The lattice parameter a of ZrRu3N4 (Cmmm) was to be brought to 5.633 Å, within 0.004 Å, by choice of the pressure. The runs used r2SCAN in VASP. The set of settings was fixed in advance at 0, 3, 6 and 12 GPa, so runs could be made at these values only.

At 0 GPa, the first run gave 5.719 Å. The value so far was too high. Since pressure usually shortens the lattice parameters, the next run used 3 GPa, which gave 5.697 Å.

The last two runs, joined by a straight line, met the target near 11.7 GPa. The next run used 12 GPa, as near as was available, and gave 5.635 Å. This was close enough to 5.633 Å, and the search was closed after three runs.